Determination of the biaxial strain in the (001) plane yielding a specified band gap for Si2GeSnO8 (P2/m)

For Si2GeSnO8 (P2/m), the biaxial strain in the (001) plane that brings the band gap to 4.416 eV within 0.040 eV was sought through calculations with HSE06@PBE in GPAW 26.7.0. Prior to these calculations, the structures were relaxed with PBE. Runs are restricted to the settings -2.4, -1.2, 0, +1.2 and +2.4 %.

The first run, at 0 %, gave 4.020 eV. As the value was too low and the direction of change was not yet known, a second run was made at -1.2 %. It gave 4.208 eV. By a linear estimate, the target is reached at about -2.5 %. The run at the nearest setting, -2.4 %, yielded 4.421 eV. This result is within the tolerance, so the search was concluded.

The runs described above are listed in the following table in the order in which they were performed.

| strain (%) | band gap (eV) |
|---|---|
| 0 | 4.020 |
| -1.2 | 4.208 |
| -2.4 | 4.421 |